**Finding the biaxial strain in the (100) plane that gives AlGa5As2P4 (Cm) the density we want**

We want the biaxial strain in the (100) plane at which the density of AlGa5As2P4 (Cm) reaches 4.329 g/cm³, within 0.010 g/cm³, and we find it with PBEsol calculations in VASP 6.6.1. The settings we can actually compute are -4.5, -3, -1.5 and 0 %, and that is the full list.

We begin with 0 %, which gives 4.288 g/cm³. Right now we are too low. Here the physics helps: stretching a crystal usually lowers its density. That points us to -1.5 %, which gives 4.360 g/cm³. The results for the neighbouring settings -1.5 % and 0 % straddle 4.329 g/cm³, but neither comes within the tolerance. -1.5 % is the closer of the two and gives 4.360 g/cm³. Joining the two results with a straight line, we reach 4.329 g/cm³ at about -0.9 %.